The goal is the pressure at which GaN (wurtzite) has a volume per atom of 10.919 Å³, to within 0.040 Å³. Runs use PET-MAD-S 1.6 in UPET 0.3.1. Only the settings 0, 4, 8 and 16 GPa are available for runs.

Starting at 0 GPa, the result is 11.371 Å³. So far the result is too high. It is known that pressure lowers the volume per atom, so 8 GPa is the next setting to try. It gives 10.936 Å³. The result lies within the tolerance, and the search ends after two runs.